The maximum atomic spin moment of Au4Mo (C2/m) as a function of biaxial strain in the (010) plane

The question here is which biaxial strain in the (010) plane gives Au4Mo (C2/m) a maximum atomic spin moment of 2.217 μB, within 0.005 μB, and we settled it with r2SCAN calculations in GPAW 26.7.0. The crystal structures had been relaxed beforehand with PBEsol. The available runs are restricted to -1, 0, +1 and +2 %, and intermediate settings were not computed.

The first run, at 0 %, gives 2.167 μB.

Since the value is too low and one run cannot tell which way to go, we checked +2 % as well and found 2.217 μB. This is within the tolerance, which ends the search after two runs.